The task: find the thickness of a hydrogen-capped film with (110) faces at which Sn (diamond) has a minimum direct gap of 0.608 eV, to within 0.060 eV. Each run is a PBE calculation in VASP 6.6.1. The structures used here come from an earlier relaxation with PBEsol, a different method. Only the settings 4.6, 6.9, 9.2 and 11.5 Å are available for runs.

At 6.9 Å, the first result is 0.978 eV. The value is too high. With only one run we cannot yet tell which direction lowers it, so a second run follows at 4.6 Å: 1.631 eV. The value moved the wrong way. On the other side, at 9.2 Å, it is 0.607 eV. That is close enough to 0.608 eV, so we stop.